## Tuning the biaxial strain in the (001) plane to reach a chosen effective electron mass in Cu3AgO2 (Cmce)

Take Cu3AgO2 (Cmce). We change its biaxial strain in the (001) plane until the effective electron mass is 1.276 mₑ, within 0.030 mₑ. The calculations are PBE, done in CP2K. The structures were relaxed beforehand. That was done with r2SCAN. There are runs at -2, -1, 0, +1 and +2 %. Those are the only settings we can use.

The first run is at 0 %. It gives 1.461 mₑ. The result is too high. We need a second point to see the trend. At -2 % we get 1.294 mₑ. That is close enough to the target. The search took two runs.